You vary the biaxial strain in the (001) plane for TaNbN2 (C2/m) until its in-plane stress comes to −22.15 GPa within 2.00 GPa. The calculations run in CP2K 2026.2 with PBE. You can run the calculation only at -3, -1.5, +1.5 and +3 %.

Run one uses +3 % and returns 17.05 GPa. The current value is too high. From physics we know that more stretching needs more tensile stress, so +1.5 % is the sensible next choice. It yields 9.14 GPa. A linear estimate from the last two runs points to about −4.4 %. You take the closest setting, −3 %, and get −22.36 GPa. This lies within the tolerance, so the search stops.